### Screening of crystals of four elements for a target maximum zone-centre phonon frequency without LO shift

Using UPET and PET-OMAD-S, the maximum zone-centre phonon frequency without LO shift of 14 crystals of four elements is calculated one candidate at a time until a value of 589.73 cm⁻¹ within 20.00 cm⁻¹ is found. The mean atomic mass is already known for each candidate and is listed below.

```
candidate            mean atomic mass (u)
ScGeSbTe4 (I-4m2)                   107.1
Zn3Cd2TeS4 (R3m)                     67.7
Cd8Te3Se4S (P3m1)                   101.9
Ta2Nb2CN (P3m1)                      95.6
NaLaAl2As2 (Pm)                      61.0
Ge4Te2SeS (C2/m)                     82.1
YScGaN3 (I4mm)                       40.9
HgSn2Pb3Te6 (C2/m)                  152.1
AgAuPd6Sn4 (C2/m)                   118.2
Li2NbSbO6 (R-3)                      32.5
Li2Mg3As2S (P4/mmm)                  33.6
SnPb4TeSe4 (R3m)                    139.1
TiNb2Mo3N6 (P3m1)                    50.5
ZrHf2MoSi4 (Pmmm)                    82.1
```

A trend is known from earlier results for crystals of four elements: a higher mean atomic mass mostly goes with a lower maximum zone-centre phonon frequency without LO shift. It is applied here to guide the choice.

1. Calculation of the first candidate, NaLaAl2As2, yields 296.78 cm⁻¹.
2. As the last value lies below the target, Li2NbSbO6, with a lower mean atomic mass of 32.5 u, follows. It yields 816.91 cm⁻¹.
3. From a straight line through the two most recent points, a mean atomic mass of about 44.9 u is expected to meet the target. Among those left, YScGaN3 (40.9 u) is nearest, and its result is 608.86 cm⁻¹.

The crystal sought is thereby found, and no further candidates are examined.